**Exercise: screening crystals that contain cadmium for a target electronic permittivity**

We are given 10 crystals that contain cadmium. We look for one whose electronic permittivity equals 3.43 to within 0.07. Each candidate is calculated separately with PBE+D3(BJ) in Quantum ESPRESSO.

For each candidate, the band gap is known from earlier work. We list them here.

\begin{tabular}{lrr}
\hline
candidate & structure & band gap (eV) \\
\hline
CdI2 & P6\_3mc & 2.15 \\
CdBr2 & P6\_3mc & 2.81 \\
CdGeBr6 & R3 & 1.27 \\
MgCdCl4 & P2/m & 3.82 \\
CdCl2 & P6\_3mc & 3.54 \\
MgCd2Cl6 & P-31m & 3.76 \\
CdCl2 & R-3m & 3.46 \\
CdF2 & fluorite & 2.93 \\
ZnCdI2Br2 & Pmm2 & 1.93 \\
CdHgI2Br2 & Pmm2 & 1.40 \\
\hline
\end{tabular}

For crystals that contain cadmium, earlier results link the band gap to the electronic permittivity. A larger band gap mostly comes with a lower electronic permittivity. The search follows this trend.

A first calculation for CdGeBr6 yields an electronic permittivity of 4.81.

Too high. Next comes CdBr2, with a larger band gap of 2.81 eV. It yields 4.20.

The last result lies above the target. We pick MgCd2Cl6, since its band gap of 3.76 eV is larger. Its result is 3.30.

A linear estimate from the last two results suggests a band gap of about 3.62 eV. Among those left, CdCl2 (P6_3mc) is nearest, at 3.54 eV. Its result is 3.49.

That is close enough to 3.43. This crystal is our answer.